Among 11 crystals that contain magnesium, one with an elastic constant C13 within 3.0 GPa of 64.3 GPa is sought. Calculations are performed with MACE-MPA-0+D3(BJ) in MACE 0.3.16 for a single candidate at a time. For each candidate, the formation energy is available from earlier calculations. The values are as follows.

| candidate | formation energy (eV/atom) |
|---|---|
| MgZnSe2 (P3m1) | −0.96 |
| CaMgPBr (R3m) | −1.42 |
| MgSiO3 (R32) | −2.87 |
| Mg3Cd3Se5S (P3m1) | −0.93 |
| MgZnCd2S4 (P3m1) | −0.91 |
| Mg2TeSe (R-3m) | −1.05 |
| Mg3ZnGe2O8 (P-3m1) | −2.28 |
| Mg5Zn3Se8 (R3m) | −1.00 |
| MgGeO3 (R32) | −2.33 |
| MgZn4S5 (R3m) | −0.99 |
| MgAsSe3 (R-3) | −0.53 |

The choice of candidates is guided by earlier results for crystals that contain magnesium, in which a higher formation energy mostly accompanies a lower elastic constant C13.

1. The first candidate is MgZn4S5, with a calculated elastic constant C13 of 45.1 GPa.
2. Since the result is too low, the search moves to a lower formation energy. The candidate CaMgPBr, whose formation energy is −1.42 eV/atom, gives 24.7 GPa.
3. With CaMgPBr, the result moves in the opposite direction to that suggested by the rule of thumb. The formation energy is clearly not all that counts, and the search continues with the remaining candidates. Since the result is too low, the search moves to a lower formation energy. The candidate MgGeO3, whose formation energy is −2.33 eV/atom, gives 93.4 GPa.
4. As the result exceeds the target, the next candidate should have a higher formation energy. Mg3ZnGe2O8, at −2.28 eV/atom, is chosen and yields 62.8 GPa.

Accordingly, this is the crystal sought, and the search is concluded.